# Finding the biaxial strain in the (001) plane that gives CrW3C2N2 (Fmm2) a wanted density

We want to find the biaxial strain in the (001) plane at which CrW3C2N2 (Fmm2) attains a density of 14.4 g/cm³, to within 0.1 g/cm³. This is done with a series of calculations using r2SCAN in the unnamed plane-wave code. A run is possible at each of -2.4, -1.2, 0, +1.2 and +2.4 %, and these are the only settings we can use.

The search opens with a run at +1.2 %, and the result is 13.6 g/cm³. The result up to this point is too low. It is known that stretching a crystal usually lowers its density, so the setting has to be shifted accordingly, and with 0 % the calculation gives 13.9 g/cm³. Drawing a straight line through the two latest results, we expect the target near -2.0 %. We therefore run at -2.4 %, the closest setting available, and obtain 14.4 g/cm³. This meets the target of 14.4 g/cm³ within the tolerance, and so the search is finished.